A sequence of runs with PBE in VASP is carried out to identify the biaxial strain in the (100) plane at which the minimum direct gap of InS (Pnnm) equals 1.410 eV within 0.020 eV. The settings considered here are restricted to 0, +1.2, +2.4 and +3.6 %.

Starting at 0 %, the calculation gives 1.721 eV. Since the result at the outermost setting already exceeded the target, only settings on one side were left. The calculation was then repeated with +2.4 %, which gave 1.512 eV.

A straight line through the last two runs reaches the target at about +3.6 %. The nearest available setting, +3.6 %, gives 1.405 eV. The result is therefore sufficiently close to the target of 1.410 eV, and no further runs were needed.

All runs described above are listed in the table below in the order in which they were performed.

| strain (%) | minimum direct gap (eV) |
|---|---|
| 0 | 1.721 |
| 2.4 | 1.512 |
| 3.6 | 1.405 |